We search for the biaxial strain in the (0001) plane at which the density of LaPd2 (P6/mmm) reaches 8.484 g/cm³ within 0.010 g/cm³, using PBE calculations in SIESTA 5.4.2. The available settings are limited to -2, -1, 0, +1 and +2 %.

We start at +2 % and obtain 8.406 g/cm³. We know that stretching a crystal usually lowers its density. As the present value is too low, the search continues with 0 % and obtains 8.528 g/cm³. A linear estimate from the last two runs places the target near +0.7 %. We run the closest available setting, +1 %, and obtain 8.489 g/cm³. The result meets the target of 8.484 g/cm³ within the tolerance, so the search stops after three runs.